This memo tracks a search on Rb2S (antifluorite). The pressure is varied until the density is 3.550 g/cm³ within 0.030 g/cm³. All runs use optB88-vdW in SIESTA. Runs are possible at 0, 1.5, 3 and 6 GPa only.

At 0 GPa, the first calculation gives 2.914 g/cm³. Current result: too low. From physics, pressure raises the density. So the search moves to 3 GPa. Result: 3.283 g/cm³.

A linear estimate puts the target near 5.2 GPa. The run at 6 GPa, the nearest available, gives 3.561 g/cm³. The result is close enough to 3.550 g/cm³. The search ends here, after three runs.